The aim is to find the strain along [001] under uniaxial stress at which BaSnO3 (cubic perovskite) has a volume per atom of 14.07 Å³, to within 0.01 Å³. Each run uses rigid-ion Morse in LAMMPS 22 Jul 2025. The accessible settings are limited to -1, -0.5, 0, +0.5 and +1 %.

The search begins at 0 %, which gives 14.04 Å³. It is established that stretching a crystal usually gives it more volume. With the value so far too low, the search continues at +0.5 %. The result is 14.07 Å³. The target was 14.07 Å³. This result is within the tolerance, so no further run is needed.